To find which of 14 crystals that contain mercury reaches an effective hole mass of 0.34 mₑ within 0.04 mₑ, the candidates are calculated one by one with r2SCAN+D3(BJ) in GPAW.

The table below lists the band gap of each candidate, taken from earlier calculations.

| candidate | band gap (eV) |
|---|---|
| Ga2HgS4 (I-4) | 2.1 |
| Ga2HgTe4 (I-4) | 1.2 |
| HgS (Pnma) | 1.8 |
| HgI2 (P4_2/nmc) | 1.6 |
| HgS (P3_221) | 1.6 |
| CdHgSeS (P3m1) | 0.3 |
| Hg2ICl (I4mm) | 2.0 |
| HgO (P3_221) | 1.4 |
| HgPbTe2 (R3m) | 0.6 |
| HgCl (I4/mmm) | 2.6 |
| HgPbSe2 (R3m) | 0.8 |
| Ga2HgSe4 (I-4) | 1.5 |
| HgSnSe2 (R3m) | 0.4 |
| HgTe (P3_221) | 0.7 |

For crystals that contain mercury, earlier results indicate that a larger band gap usually comes with a larger effective hole mass. The search uses this as a guide. With HgS (P3_221) as the first candidate, the result is 1.14 mₑ. Since the value is too high, a crystal with a smaller band gap is chosen next. This is CdHgSeS, with 0.3 eV, and it gives 0.13 mₑ. Drawing a straight line through the last two results places the target near a band gap of 0.6 eV. The closest remaining candidate is HgPbTe2, with 0.6 eV, which yields 0.42 mₑ. The last two results, joined by a straight line, point to a band gap of about 0.5 eV. With 0.4 eV, HgSnSe2 comes closest of the remaining candidates. Its result is 0.31 mₑ. This crystal is therefore the one that was sought.